## Search over biaxial strain in the (001) plane for a chosen mean nearest-neighbour distance of NaZnSb (P4/nmm)

Goal: find the biaxial strain in the (001) plane that brings the mean nearest-neighbour distance of NaZnSb (P4/nmm) to 2.8866 Å, give or take 0.0030 Å. Method: PET-OMAD-S, code: UPET. Runs are possible only at -2, -1, 0, +1 and +2 %.

At 0 % the result is 2.9000 Å.

Our last value was too high, and since stretching a crystal usually moves its atoms apart, we know where to look next. The run at -1 % gives 2.8931 Å.

The linear estimate from the two latest results is about -1.9 %. At -2 %, the nearest available setting, the result is 2.8786 Å.

Between the neighbouring settings -2 % and -1 % the result passes through 2.8866 Å, but neither run lands within the tolerance. The nearest is -1 % with 2.8931 Å. A straight line between the two results puts the crossing at about -1.4 %. No setting is found.